The electronic permittivity of TiO2 (Fd-3m) is to be brought to 3.205, within 0.040, by choosing the share of Ti replaced by Ge. PBEsol calculations in the unnamed plane-wave code are used. Runs can be made at 0, 25, 50, 75 and 100 % only.

The first run, at 50 %, gives 2.653.

This lies below the target. To find the direction, a run at 100 % follows. It yields 2.413.

The value moved away from the target. So 25 %, in the other direction, is tried next. It gives 2.929.

The value moved toward the target but did not reach it. So 0 % is tried next. It gives 3.207.

The result lies within the tolerance. No further runs were needed.